For Hf6TeSeS10 (single layer), the band gap depends on the biaxial strain in its plane. The search seeks a band gap of 1.387 eV, within 0.020 eV. The calculations use VASP with HSE06. All structures were first relaxed with PBE. The values were then calculated on these structures. Calculations are available only at 0, +1, +2 and +3 %.

The first run, at +3 %, gives 1.766 eV. A result that is too high at an extreme setting leaves settings on one side only. The search therefore continued with +1 %. This run gave 1.521 eV. A linear estimate from the last two runs puts the target near −0.1 %. The closest setting is 0 %, which gives 1.385 eV. At 0 %, the result of 1.385 eV meets the target of 1.387 eV. The search ends after three runs.